Mean nearest-neighbour distance of TaNbN2 (Imm2) and the thickness of a film with (100) faces required for a given value

Calculations with SevenNet-0 in SevenNet 0.13.0 are carried out at several values of the thickness of a film with (100) faces until the mean nearest-neighbour distance of TaNbN2 (Imm2) lies within 0.0030 Å of 2.1301 Å. The available runs are limited to the settings 4.3, 5.8, 7.2 and 8.7 Å.

A first run at 7.2 Å gives 2.1146 Å. The value falls short of the target. As one run does not reveal the direction, 8.7 Å is tried next, giving 2.1301 Å. The result meets the target within the tolerance, and the search stops here, after two runs.